One candidate at a time, calculations with PBE in ABINIT 10.8.3 determine the formation energy until one of 8 crystals of space group Cmcm gives −0.4565 eV/atom within 0.0800 eV/atom. Below, the table shows the mean atomic mass of each candidate, available beforehand.

```
candidate  mean atomic mass (u)
Y3NbO7                    42.87
RbSrCl3                   55.89
Li2AuP                    60.46
LiNbO3                    29.57
K2AuP                     76.53
TiSi2                     34.68
Na2AuP                    68.48
Li4GeS2O2                 21.83
```

For crystals of space group Cmcm, earlier results link a higher mean atomic mass to a higher formation energy in most cases. The choice of the next candidate follows this trend. Starting with TiSi2, the search obtains −0.5602 eV/atom. The result falls short of the target. The search moves to a higher mean atomic mass and takes Y3NbO7 (42.87 u), which gives −3.3171 eV/atom. The step to Y3NbO7 goes the wrong way despite the rule of thumb. The mean atomic mass guides the search only roughly. Since the value lies below the target, the search picks K2AuP, whose mean atomic mass of 76.53 u is higher. It gives −0.5043 eV/atom. With this match, the search concludes after three runs.